# Identification of a crystal with a prescribed band gap among crystals of space group P-3m1

A band gap of 2.15 eV, within 0.08 eV, is sought among 16 crystals of space group P-3m1. For this purpose, the candidates are calculated individually with VASP 6.6.1 at the HSE06 level. All calculations were performed on structures previously relaxed with rev-vdW-DF2.

The table below summarizes the mean atomic mass of each candidate, which does not need to be calculated.

```
candidate	mean atomic mass (u)
ZrSn2S6	57.89
Pb2Bi2Te5	163.37
Sc2Ge2Se5	70.00
Sc2Ge2S5	43.94
W2SeS3	90.47
Sc2Ge2O5	35.02
Zr3Te2Se4	93.86
SbS	76.91
ZnCdSe2	83.93
TiPtTe2Se2	109.35
Ga2Ge2Te5	102.52
Sc2Pb2Se5	99.91
NiO2	30.23
Sn3Te2Se4	103.02
Sn5Se6S4	79.71
In2Ge2O5	50.54
```

Earlier results for crystals of space group P-3m1 show that those with a higher mean atomic mass mostly have a smaller band gap. This was used to guide the choice of candidates.

1. A first calculation is performed for Sn3Te2Se4 and yields a band gap of 0.00 eV.
2. A crystal with a lower mean atomic mass is required because the result lies below the target. NiO2, with a mean atomic mass of 30.23 u, is calculated next and gives 2.18 eV.

This is within the tolerance of the target, 2.15 eV, and this crystal is therefore identified as the one sought. The search ended after two runs.